The goal is to find the pressure at which the volume per atom of ScCu2 (I4/mmm) comes to 14.88 Å³, give or take 0.06 Å³. The tool for this is PBE, run in Quantum ESPRESSO 7.5. Runs were possible at a fixed set of values, namely 0, 2.5, 5 and 10 GPa.

We start at 0 GPa. The result is 15.16 Å³. The result is too high. Basic physics says that pressure lowers the volume per atom. This makes 2.5 GPa the sensible next setting. It returns 14.84 Å³. It lies within the tolerance of the target. No further run is needed. By interpolation, the value would hit 14.88 Å³ exactly at roughly 2.19 GPa.